Which of the 13 crystals that contain oxygen reaches a Debye temperature of 129.2 K, within 20.0 K? To answer this, PBE+U calculations in SIESTA are run for one candidate at a time. Listed below is the volume per atom of every candidate, as obtained in earlier calculations.

```
candidate          structure  volume per atom (Å³)
CdCO3                   R-3c                 11.93
TiSiO4                 F-43m                 21.35
NiO                     R-3m                  9.48
Cu2O                   Pn-3m                 13.61
CuPb2BrO2               R-3m                 23.19
SrCaHf2O6               Imm2                 13.58
PbTiO3      cubic perovskite                 12.65
SrTiO3      cubic perovskite                 12.48
MgTiO3      cubic perovskite                 11.52
SrHfO3      cubic perovskite                 14.24
BaSrZrTiO6             F-43m                 13.83
Sr2HfTiO6              Fm-3m                 13.30
MnCO3                   R-3c                 10.68
```

In earlier results for crystals that contain oxygen, the Debye temperature is mostly lower where the volume per atom is larger. This is used to choose the next candidate.

For MnCO3, the first candidate, the Debye temperature comes out as 530.6 K.

This is too high, so a crystal with a larger volume per atom is next: TiSiO4, with 21.35 Å³. It gives 443.5 K.

Too high. Next comes CuPb2BrO2, whose volume per atom is larger, at 23.19 Å³, and its result is 142.8 K.

This crystal is the one the search was looking for, found after three runs.